Maximum zone-centre phonon frequency without LO shift of SiGe7 (Amm2) as a function of shear strain between [001] and [100]

Problem: find the shear strain between [001] and [100] at which the maximum zone-centre phonon frequency without LO shift of SiGe7 (Amm2) reaches 380.12 cm⁻¹ within 0.70 cm⁻¹. The maximum zone-centre phonon frequency without LO shift is calculated with PBE in GPAW. Runs can be performed at 0, +2.25, +4.5 and +6.75 %, and at no other setting.

Run 1: at 0 %, result 366.70 cm⁻¹. An extreme setting was used first and gave a value below the target. The search is thus confined to the settings on the opposite side, of which +4.5 % is taken next. It yields 374.74 cm⁻¹. From the last two runs a linear estimate gives about +7.5 %, so the next run is at +6.75 %, the nearest setting to it. It returns 379.71 cm⁻¹. With this result the target of 380.12 cm⁻¹ is reached within the tolerance, and the search stops.